One of 12 crystals that contain lanthanum is wanted whose band gap is 1.0 eV within 0.2 eV. The band gap comes from optB88-vdW runs in VASP, one crystal per run. All crystal structures had been relaxed with r2SCAN before these calculations.

The table gives the known mean atomic mass of every candidate.

```
candidate	structure	mean atomic mass (u)
La2Ag17	R-3m	111.14
LaTaO4	P2/c	63.98
LaHfNO2	I2_12_12_1	72.68
LaIrP	I4_1md	120.70
KLaZr2O6	I-42m	45.64
LaLuGa2O6	I-42m	54.93
LaLuNb2S8	I-4	63.01
LaRh3B2	P6/mmm	78.21
LaInSe3	Pnma	98.13
KLaSn2O6	I-42m	51.14
LaSi	Cmcm	83.50
LaScSe3	Pnma	84.16
```

In earlier results for crystals that contain lanthanum, mean atomic masses and band gaps mostly move in opposite directions: a higher mean atomic mass, a smaller band gap. The selection follows this trend.

First run: La2Ag17, giving 0.0 eV. The result is below the target. We move to a lower mean atomic mass and take LaScSe3 (84.16 u), which gives 1.3 eV. Too high, so next comes a crystal with a higher mean atomic mass: LaInSe3, at 98.13 u. It gives 0.9 eV. The crystal fits the target 1.0 eV. The search is finished.